**Selecting among crystals of space group Cm by mean nearest-neighbour distance**

We look for a crystal with a mean nearest-neighbour distance of 2.5054 Å, within 0.0300 Å, among 12 crystals of space group Cm. Candidates are calculated one at a time with PBEsol, using Quantum ESPRESSO. The table below lists the mean atomic mass of each candidate, which is already known.

```
candidate    mean atomic mass (u)
Al2GaInSb4                   90.7
Hg6Te5Se                    160.0
GeSnTe2                     111.6
Cd4TeSeS2                    90.0
ZrTiO4                       33.8
ScGaIn4N6                    54.8
TaNbP2                       84.0
MgZnO2                       30.4
ZnCd3Hg4Te8                 139.1
Zn3CdHg4Te8                 133.2
Zn3HgSe2S2                   77.3
Li2MgSiSe3S                  41.9
```

In earlier results for crystals of space group Cm, the mean atomic mass and the mean nearest-neighbour distance mostly rise together, so that a higher mean atomic mass tends to mean a larger mean nearest-neighbour distance. The candidates are picked with this in mind. The first candidate is Al2GaInSb4, and its mean nearest-neighbour distance comes out at 2.6675 Å. This is too high, so the next candidate has a lower mean atomic mass: TaNbP2, whose mean atomic mass is 84.0 u. It gives 2.5142 Å. This crystal meets the requirement, and the search ends here.